The volume per atom of Ba2TaBiO6 (R-3) is to reach 14.519 Å³, within 0.080 Å³, by a suitable choice of pressure. Calculations with PBEsol in SIESTA 5.4.2 find it. The available settings are limited to 0, 5, 10, 15 and 20 GPa.

A first run at 0 GPa yields 15.716 Å³. The value is too high. We know that pressure lowers the volume per atom, so 10 GPa is the setting to try, and it yields 14.713 Å³.

Still short of the target in the right direction, we move further to 15 GPa. It yields 14.314 Å³. Result: no setting found. The neighbours 10 GPa and 15 GPa bracket 14.519 Å³, both outside the tolerance, and 10 GPa comes closer, at 14.713 Å³. Interpolating linearly, 14.519 Å³ would be reached at about 12.4 GPa.